At which thickness of a film with (010) faces does the electron affinity of ZnCd3Se2S2 (Cm) come to 4.26 eV, within 0.03 eV? We find out with PBE in VASP 6.6.1. The runs exist for 4.2, 6.3, 8.4 and 10.4 Å, and for no other settings.

The search starts at 4.2 Å, with a result of 3.80 eV. With the first run placed at the extreme end of the range and its result too low, the search could only move in one direction. 8.4 Å was therefore tried next, giving 4.25 eV. We are within the tolerance now, and the search stops after two runs.